We search 11 crystals of four elements for a minimum direct gap of 1.44 eV, within 0.10 eV, calculating one candidate at a time with HSE06@PBE in GPAW 26.7.0. We take the crystal structures as relaxed beforehand with PBE, and compute everything here on top of them. Here is the mean atomic mass for all the candidates, known before we begin:

| candidate | mean atomic mass (u) |
|---|---|
| ZnCdTeSe (P3m1) | 96.1 |
| Al2SbAs2P (Cm) | 59.4 |
| KLiTa2O6 (Amm2) | 50.4 |
| CaZnAsI (Pmm2) | 76.8 |
| Ba6SiGeI4 (Fdd2) | 119.4 |
| CaZr2SnO6 (Pmm2) | 43.7 |
| ZnGa4CdO8 (C2/m) | 41.8 |
| Ba2CaTeO6 (I4/m) | 53.8 |
| SrHfAl2O6 (R32) | 41.6 |
| CsPbIBr2 (Pmmm) | 125.4 |
| HfGaN2F (P-6m2) | 59.0 |

For crystals of four elements, earlier results tell us something useful: when the mean atomic mass is higher, the minimum direct gap is mostly smaller. So we let the mean atomic mass steer the search. Our first calculation, for SrHfAl2O6, gives a minimum direct gap of 5.51 eV. Since we're above the target, we try Ba6SiGeI4, with its higher mean atomic mass of 119.4 u. It gives 0.71 eV. That lands too low. We choose ZnCdTeSe, which has a lower mean atomic mass of 96.1 u, and get 1.38 eV. Here we find it: this is the crystal we are after.